Question: which of 16 point defects in crystals that contain copper has a change in volume per atom of 3.0 %, within 0.2 %? The change in volume per atom is calculated with PBE in VASP 6.6.1, one candidate at a time.

Earlier calculations give the distance to the site's neighbours of each candidate:

| candidate | crystal structure | defect | mean distance to neighbours (Å) |
|---|---|---|---|
| Cu3Ag3Sn2 | Pmm2 | 8.33% Au | 2.9201 |
| MgCu2 | cubic Laves | Li-doped, cell of 24 atoms | 2.4948 |
| CuSi2P3 | P3m1 | Ge-doped, cell of 24 atoms | 2.3752 |
| AlCuRu | half-Heusler | Zn-doped, cell of 24 atoms | 2.4502 |
| GaCuO2 | P6_3/mmc | 12.5% Zn | 2.0957 |
| AlCuAsBr | I2_12_12_1 | 12.5% Pb, −1.6% biaxial strain in the (001) plane | 3.0395 |
| Hf2Al3Cu | R-3m | In-doped, cell of 24 atoms | 2.6994 |
| Al3Cu | C2/m | 5.56% Ga | 2.8186 |
| Cu5Ag3O4 | P2/m | Mg-doped, cell of 24 atoms | 1.9170 |
| CuAgAs2Te2 | Pmn2_1 | Br-doped, cell of 24 atoms | 2.8377 |
| NiCu2 | fluorite | Ga-doped, cell of 24 atoms | 2.3636 |
| Zn2InCuSe4 | I-42m | Ni-doped, cell of 32 atoms | 2.3867 |
| Mg2CuAgSb2 | R3m | Cd-doped, cell of 24 atoms | 2.9402 |
| InCu3O2 | P2 | 12.5% N | 1.8412 |
| ScCuSi | P-62m | In-doped, cell of 27 atoms | 2.7300 |
| Cu2SnS3 | Cc | 8.33% Hg | 2.5917 |

Since earlier results for point defects in crystals that contain copper mostly pair a larger distance to the site's neighbours with a larger change in volume per atom, the search is guided by the distance to the site's neighbours.

For Ge-doped CuSi2P3, the first candidate, the change in volume per atom is 1.4 %. Since the value is too low, the next candidate has a larger distance to the site's neighbours: Cu2SnS3 with 8.33% Hg, with 2.5917 Å. Result: 3.0 %. This crystal meets the target 3.0 %, and the search ends.